## Dependence of the density of states near the Fermi level of TiMn2 (P6_3/mmc) on biaxial strain in the (0001) plane

At what biaxial strain in the (0001) plane does the density of states near the Fermi level of TiMn2 (P6_3/mmc) reach 1.351 states/eV per atom within 0.005 states/eV per atom? Runs with revPBE in Quantum ESPRESSO settle this. The crystal structures had been relaxed beforehand with PBE. Calculations are available only at -2, -1, 0, +1 and +2 %, so the answer must be chosen from these settings.

At 0 %, the starting point, the result is 1.323 states/eV per atom. The result lies below the target, but one run cannot tell which way the setting should move. A run at -1 % gives 1.297 states/eV per atom. From a linear estimate based on the last two runs, the target should lie near +1.1 %. The run at +1 %, the nearest available setting, gives 1.349 states/eV per atom. The result is within the tolerance, which ends the search after three runs.